Take AuSn (NiAs type). Which strain along [0001] under uniaxial stress gives it a mean nearest-neighbour distance of 2.842 Å, to within 0.001 Å? We'll find out by running r2SCAN in the unnamed plane-wave code. We can't pick any setting we like. We can run at -1, -0.5, 0, +0.5 and +1 %, and only there.

At 0 %, the result is 2.834 Å. That's our starting point.

So far the value is too low. We know that stretching a crystal usually moves its atoms apart. So the next setting is +1 %. It gives 2.848 Å.

The straight line through the last two results reaches the target near +0.57 %. So next is +0.5 %, the closest we have. That gives 2.841 Å.

Close enough to 2.842 Å. We can stop.